Search among films that contain tellurium for a target ionisation energy

Which of 11 films that contain tellurium has an ionisation energy of 5.021 eV within 0.050 eV? Candidates are calculated one after the other with PBE in Quantum ESPRESSO 7.5. Values of mean nearest-neighbour distance for each candidate, from earlier calculations, are listed below.

```
candidate,crystal structure,film,mean nearest-neighbour distance (Å)
Hg5Te2Se2S(11-20),R3m,6.8 Å,2.662
Zn5TeSe4(100),I-4m2,4.1 Å,2.420
RbCuTe(100),P4/nmm,7.1 Å,2.881
SrTe(110),rock salt,11.9 Å,3.286
Cd2TeS(110),–,"9 Å, S at the surface",2.615
Li6TeO6(10-11),R-3,10.0 Å,1.924
AgInTe2(11-20),R3m,7.0 Å,2.762
Pb3Te2S(10-10),P-3m1,7.8 Å,2.949
Cd4Te3Se(010),Cm,4.6 Å,2.702
Ba4In2Te2S5(100),P4/mbm,4.2 Å,2.753
Sc2GeTe3Se(010),Imm2,5.9 Å,2.718
```

Among films that contain tellurium, a larger mean nearest-neighbour distance has mostly been found together with a lower ionisation energy in earlier results. This trend is used to select candidates.

1. The search starts with RbCuTe(100), which gives 3.012 eV.
2. Below target. Next is Li6TeO6(10-11), with a smaller mean nearest-neighbour distance (1.924 Å). Result: 4.992 eV.

The result matches the target, which identifies this crystal as the one sought and ends the search.